# Finding a chosen volume per atom in one of the crystals of space group R-3m

Candidates: 10 crystals of space group R-3m. Wanted: a volume per atom of 9.055 Å³, tolerance 0.700 Å³. The volume per atom is computed candidate by candidate with PBEsol in Quantum ESPRESSO 7.5.

Known mean atomic mass of each candidate:

\begin{tabular}{lr}
\hline
candidate & mean atomic mass (u) \\
\hline
ScAuTe2 & 124.3 \\
Sc2AlInN4 & 36.0 \\
YScAl2N4 & 30.5 \\
NiAgRu2 & 92.2 \\
BaCaS2 & 60.4 \\
Fe3Ni2 & 57.0 \\
Hf5Al2C3 & 98.2 \\
TiTa2B6 & 52.7 \\
ScTlSe2 & 101.8 \\
NbW3 & 161.1 \\
\hline
\end{tabular}

Guide for this search: among crystals of space group R-3m, those with a higher mean atomic mass mostly have a larger volume per atom. This comes from earlier results.

First: Fe3Ni2. Result: 11.024 Å³.

That is too high. Next comes a crystal with a lower mean atomic mass: TiTa2B6, at 52.7 u. It gives 8.813 Å³.

The target was 9.055 Å³. This crystal meets it. No further candidates are needed.